The question is which of 11 silicon-doped crystals has a substitution energy of 0.22 eV, within 0.04 eV. I calculate the substitution energy with PET-OMat-S in UPET, one candidate at a time.

The table below lists the change in volume per atom of each candidate from earlier calculations.

| candidate | crystal structure | defect | change in volume (%) |
|---|---|---|---|
| Zr2CS | P6_3/mmc | Si-doped, cell of 32 atoms | 3.0 |
| AlGa2PN2 | Cm | Si-doped, cell of 24 atoms | -0.4 |
| Ga2CdO4 | spinel | Si-doped, cell of 28 atoms | -0.7 |
| Al3Ga2InAs6 | Pm | Si-doped, cell of 24 atoms | -0.2 |
| Al2GaAs3 | P3m1 | Si-doped, cell of 48 atoms | -0.1 |
| NaLiGaH2 | I4mm | Si-doped, cell of 25 atoms | -0.7 |
| ZnAl | R-3m | Si-doped, cell of 32 atoms | -0.4 |
| Mg4PbAs2P2 | P4/mmm | Si-doped, cell of 36 atoms | -0.1 |
| ZnAl6 | R-3m | Si-doped, cell of 28 atoms | -0.5 |
| Ge2Sn | P3m1 | Si-doped, cell of 24 atoms | -0.6 |
| Ga3Sb2As | I-4m2 | Si-doped, cell of 30 atoms | -0.7 |

I let earlier results for silicon-doped crystals guide the choice. In those, the substitution energy is mostly higher where the change in volume per atom is larger. I start with Si-doped Al3Ga2InAs6, which gives 1.11 eV. Too high, so I move to a smaller change in volume per atom. Si-doped Ga2CdO4 has -0.7 % and comes out at -0.85 eV. Too low, so I move to a larger change in volume per atom. Si-doped ZnAl has -0.4 % and comes out at 0.64 eV. From the last two results, a straight line gives about -0.5 % for the change in volume per atom. I take Si-doped ZnAl6 (-0.5 %), the nearest candidate left, and get 0.48 eV. That is too high, so I take a crystal with a smaller change in volume per atom next: Si-doped Ge2Sn, whose change in volume per atom is -0.6 %. It gives 0.21 eV. This lies within the tolerance, so the search ends with this crystal after five runs.